The goal is a transverse strain of 0.46 % for TiC (rock salt), give or take 0.06 %. The question is what strain along [001] under uniaxial stress gets there. We use GFN1-xTB calculations in tblite 0.8.0 to find out. Runs were possible at a fixed set of settings only. These were -2, -1, +1 and +2 %.

We start at -2 %. The result is 0.58 %. The current value is too high. Here the physics helps, since a crystal that is stretched in one direction usually shrinks across it. The next setting is therefore -1 %. It gives 0.27 %. Between -2 % and -1 % there are no other settings to try. Their results fall on either side of 0.46 %, but neither is close enough. The nearer one is -2 %, which gives 0.58 %. A straight line between the two results crosses the target at about -1.6 %.